This section asks which pressure gives TaSbCl8 (Cmmm) a mean nearest-neighbour distance of 2.3849 Å, within 0.0004 Å. Each run is a PBE+D3(BJ) calculation in VASP. We can run calculations at 0, 0.5, 1, 1.5 and 2 GPa, and at no other settings.

The search begins at 0 GPa, with a result of 2.3895 Å.

So far the value is too high. Since pressure usually brings the atoms closer together, the next run moves to the side that this points to, with 1 GPa, and gives 2.3850 Å. That is within the tolerance, so the search stops here.